**Which of the crystals of space group P-4m2 has the wanted band gap?**

Which of 12 crystals of space group P-4m2 has a band gap of 1.106 eV, within 0.200 eV? We calculate the band gap with PBE0 in VASP, one candidate at a time. The crystal structures were relaxed beforehand with PBEsol, a different method from the one used for these calculations.

The table below lists the mean atomic mass of each candidate, which is already known.

| candidate | mean atomic mass (u) |
|---|---|
| LuYNi2Sb2 | 104.13 |
| CdZnS2 | 60.48 |
| Hf2NiPtGe2 | 126.00 |
| AlIn3P4 | 61.92 |
| Ga3InAs4 | 77.96 |
| TiSi3C4 | 22.52 |
| Zr2NiPtGe2 | 96.91 |
| TaAlO4 | 45.32 |
| InAlN2 | 42.45 |
| ZrTi3O8 | 30.23 |
| GaInSb2 | 107.02 |
| ZrHf3O8 | 62.89 |

Earlier results for crystals of space group P-4m2 show that those with a higher mean atomic mass mostly have a smaller band gap. We use this to guide the choice of the next candidate. First, we calculate Zr2NiPtGe2. The result is 1.448 eV. Since the result is above the target, we look for a higher mean atomic mass. GaInSb2, at 107.02 u, gives 1.081 eV. With a result this close to 1.106 eV, this crystal is the answer, found after two runs.